Calculations with PET-OMat-S in UPET are used to find out at which strain along [001] under uniaxial stress the volume per atom of LaMg (CsCl type) equals 31.34 Å³, within 0.01 Å³. Only the following settings are available for runs: -2, -1, 0, +1 and +2 %.

Starting at +1 %, we find 31.30 Å³.

Here stretching a crystal usually gives it more volume. With the value so far too low, that places the next run at +2 %, and the result there is 31.34 Å³.

We have reached the target of 31.34 Å³ within the tolerance, which ends the search.